Searching among crystals of two elements for a target volume per atom

Here the search runs over 10 crystals of two elements, seeking a volume per atom of 35.6 Å³ within 0.6 Å³. We compute one candidate at a time, with PBE in VASP 6.6.1. The candidates and their known mean atomic masses are as follows.

| candidate | mean atomic mass (u) |
|---|---|
| InRu2 (fluorite) | 105.65 |
| W2B5 (R-3m) | 60.25 |
| HfTe4 (Pm-3m) | 137.78 |
| Be2Bi (cubic Laves) | 75.67 |
| TmH2 (P6_3/mmc) | 56.98 |
| MgW (WC type) | 104.07 |
| Ga3Se (Cu3Au type) | 72.03 |
| P2Te (P4/mmm) | 63.18 |
| Ge5Sn (P-62m) | 80.31 |
| Ga2As (P4/nmm) | 71.46 |

Among crystals of two elements, a higher mean atomic mass has mostly gone together with a larger volume per atom in earlier results, and we use this to choose. We start with Ga3Se, whose volume per atom comes out as 21.4 Å³. The result lies below the target. We therefore move to MgW, with a higher mean atomic mass of 104.07 u, and obtain 17.4 Å³. This is a step in the wrong direction: MgW departs from the target despite the rule of thumb. So the mean atomic mass does not decide everything, and we carry on. To bring the value up, we pick HfTe4, whose mean atomic mass of 137.78 u is higher. This yields 35.8 Å³. This is the crystal we were looking for, and the search ends here.